### Finding the share of S replaced by Se that gives BaS2 (C2/c) a target volume per atom

At which share of S replaced by Se does the volume per atom of BaS2 (C2/c) come to 33.10 Å³, within 0.20 Å³? Calculations with PBE in VASP 6.6.1 answer the question. Runs exist only at the following settings: 0, 25, 50, 75 and 100 %.

The search begins at 25 %, which gives 30.96 Å³. Too low, but one run leaves the direction unknown. We therefore run at 50 %, which yields 32.00 Å³.

A straight line through the last two runs reaches the target at about 76 %. The nearest available setting is 75 %, which gives 33.01 Å³. With this result inside the tolerance, the search is complete.